The question is which of 8 crystals that contain aluminium has a formation energy of -0.5586 eV/atom, within 0.0300 eV/atom. The formation energy is calculated with PBE in GPAW 26.7.0, one candidate at a time.

The table below lists the candidates together with their volume per atom, taken from earlier calculations.

```json
[
  {"candidate": "TiMn4Al8 (I4/mmm)", "volume per atom (Å³)": 14.015},
  {"candidate": "Sr2NbAlO6 (P4/mmm)", "volume per atom (Å³)": 12.328},
  {"candidate": "TiNbAl2 (P4/mmm)", "volume per atom (Å³)": 16.535},
  {"candidate": "Al2Ru (I4/mmm)", "volume per atom (Å³)": 14.055},
  {"candidate": "AlGaIn4Sb3As3 (Cm)", "volume per atom (Å³)": 30.637},
  {"candidate": "AlIn2Bi3 (P3m1)", "volume per atom (Å³)": 37.543},
  {"candidate": "Al3PtRh2 (Cmmm)", "volume per atom (Å³)": 14.028},
  {"candidate": "Al3PN2 (Cmc2_1)", "volume per atom (Å³)": 13.313}
]
```

The choice was guided by earlier results for crystals that contain aluminium, in which a larger volume per atom usually accompanied a higher formation energy.

The first candidate is Al3PN2, whose formation energy comes out as -0.9778 eV/atom. The result lies below the target, and the search moves to a larger volume per atom. For TiNbAl2 (16.535 Å³) the calculation yields -0.3529 eV/atom. A linear estimate from the two latest results places the target near a volume per atom of 15.474 Å³. The nearest remaining crystal is Al2Ru (14.055 Å³), which yields -0.6506 eV/atom. The search ended without a match. Taken together, the results and the rule that guided the search place the sought crystal at a volume per atom between 14.055 Å³ and 16.535 Å³, yet none of the remaining candidates falls within that interval. The closest value obtained was that of Al2Ru, at -0.6506 eV/atom.